We seek the biaxial strain in the (001) plane at which the volume per atom of Si4Ge5Sn (I-4m2) reaches 23.140 Å³ within 0.050 Å³, using calculations with PET-OMAD-S in UPET. The accessible settings are limited to -1.5, 0, +1.5 and +3 %.

A first run at 0 % gives 22.521 Å³. Because stretching a crystal usually gives it more volume, a value that is too low calls for +3 %. This gives 23.152 Å³.

The target of 23.140 Å³ is thus met within tolerance, after two runs. By interpolation, the value would be exactly 23.140 Å³ at about +2.94 %.